A search of films that contain lithium for a prescribed ionisation energy

The question considered here is which of 13 films that contain lithium has an ionisation energy of 4.3 eV, within 0.1 eV. The ionisation energy is calculated for one candidate at a time with HSE06@PBE in GPAW 26.7.0. Before these calculations, the structures were relaxed with a different method, PBE.

The band gap of each candidate, known from earlier calculations, is listed in the table below.

| candidate | crystal structure | film | band gap (eV) |
|---|---|---|---|
| LiZnN(110) | half-Heusler | 8.7 Å | 1.5 |
| Li6TeO6(10-11) | R-3 | 15.0 Å | 4.4 |
| Li3As(11-20) | P6/mmm | 6.8 Å | 1.2 |
| CsLiBr2(100) | P4/nmm | 13.1 Å | 5.3 |
| LiGaS2(110) | I-42d | 8.0 Å | 3.8 |
| LiNbS3(11-20) | R3c | 9.5 Å | 2.3 |
| LiTaO3(11-20) | R-3 | 7.9 Å | 5.9 |
| LiMgP(10-10) | P-62m | 17.0 Å | 1.1 |
| NaLiSe(110) | – | 10 Å, Li at the surface | 3.1 |
| LiSi2N3(110) | Cmc2_1 | 13.8 Å | 5.0 |
| LiAg3Cl4(100) | C2/m | 6.4 Å | 3.4 |
| Li3PS4(100) | I-42m | 14.0 Å | 3.1 |
| Li2ZrO3(010) | C2/c | 9.1 Å | 4.9 |

Earlier results for films that contain lithium show that those with a larger band gap mostly have a higher ionisation energy. This guides the choice of candidates.

Starting with LiZnN(110), one obtains an ionisation energy of 4.8 eV. Since the value is too high, LiMgP(10-10) is calculated next, its band gap (1.1 eV) being smaller. The result is 4.3 eV. The search thus ends with this crystal, whose value matches the target of 4.3 eV within the tolerance.